The elastic constant C11 of crystals that contain nitrogen: a search for a given value

Of 11 crystals that contain nitrogen, the aim was to identify one with an elastic constant C11 of 574 GPa, to within 20 GPa. The elastic constant C11 was obtained with PBEsol in VASP, candidate by candidate. Earlier calculations had provided the volume per atom for every candidate. These values are given in the following table.

| candidate | structure | volume per atom (Å³) |
|---|---|---|
| B4PN3 | P-43m | 7.273 |
| In3As2N | I-4m2 | 23.277 |
| B3PN2 | P3m1 | 7.643 |
| ZrTiNbN3 | I4mm | 10.619 |
| Cr3GaN | Pm-3m | 10.780 |
| InBPN | R3m | 13.739 |
| BN | rock salt | 5.285 |
| NbN | WC type | 10.642 |
| Sc2GaInN4 | R-3m | 11.095 |
| CuSeCN | P6_3mc | 19.219 |
| AlGaB2N4 | P3m1 | 8.363 |

Among crystals that contain nitrogen, earlier results had shown that a larger volume per atom was mostly accompanied by a lower elastic constant C11. I used this to choose the next candidate.

The search began with AlGaB2N4, which gave 417 GPa. This was too low, so a crystal with a smaller volume per atom was tried next: BN, with a volume per atom of 5.285 Å³. It gave 577 GPa. This crystal met the target within the tolerance, which concluded the search after two runs.